We have 13 crystals of space group I-4 and want one with a minimum direct gap of 2.60 eV, give or take 0.20 eV. Each candidate gets its own r2SCAN calculation in the unnamed code.

From earlier calculations, the mean nearest-neighbour distance of each candidate is known. The values are as follows.

| candidate | mean nearest-neighbour distance (Å) |
|---|---|
| LuYV2O8 | 1.8235 |
| K2GaInS4 | 2.5250 |
| CdCuAgSiS4 | 2.2649 |
| GaAg2BS4 | 2.1391 |
| CuAu2PS4 | 2.2180 |
| Al2CuAgTe4 | 2.6318 |
| BeSO4 | 1.4972 |
| Li2InBS4 | 2.1366 |
| HfZnCu2Se4 | 2.4445 |
| ZnAg2SnS4 | 2.4024 |
| ZrSnS4 | 2.4085 |
| BeTeO4 | 1.6553 |
| BeSeO4 | 1.6275 |

For crystals of space group I-4, earlier results link the two properties in opposite directions: where the mean nearest-neighbour distance is larger, the minimum direct gap is mostly smaller. That pattern steers the search.

First up is BeSO4, yielding 8.08 eV.

That is too high, so we pick a crystal with a larger mean nearest-neighbour distance: K2GaInS4, with 2.5250 Å. It gives 2.74 eV.

This crystal fits the target, and the search finishes after two runs.